Determination of the pressure yielding a specified minimum direct gap for SiC (wurtzite)

The question is at which pressure the minimum direct gap of SiC (wurtzite) comes to 5.04 eV, within 0.01 eV. It was answered by calculations with G0W0@PBE using VASP 6.6.1. Before the present calculations, all structures had been relaxed using PBE. Runs are restricted to the settings 0, 5, 10 and 15 GPa.

At 0 GPa, the first calculation yielded 4.95 eV. Since the first run, at the outermost setting, gave too low a value, only one direction was left open. Accordingly, 10 GPa was examined next, and 5.06 eV was obtained.

Since the target falls between the values obtained at 0 GPa and 10 GPa, the next run was placed at 5 GPa, giving 5.01 eV. The search ended without a suitable setting. The target of 5.04 eV lies between the results for the neighbouring settings 5 GPa and 10 GPa, but neither is within the tolerance. The closer of the two is 10 GPa, with 5.06 eV, and a straight line between the two results reaches the target at about 8.0 GPa.